Which pressure gives Si7Sn9 (P3m1) a mean nearest-neighbour distance of 2.5572 Å, within 0.0040 Å? Runs with PBEsol in SIESTA settle it. Only 0, 2, 4 and 6 GPa are available as settings for the runs.

We start at 0 GPa and obtain 2.5843 Å. The value so far is too high. Since pressure usually brings the atoms closer together, the next setting is 4 GPa, which gives 2.5328 Å. A straight line through the last two results points to roughly 2.1 GPa. We take 2 GPa, the nearest setting available, and get 2.5566 Å. That meets the target 2.5572 Å within the tolerance. Search complete after three runs.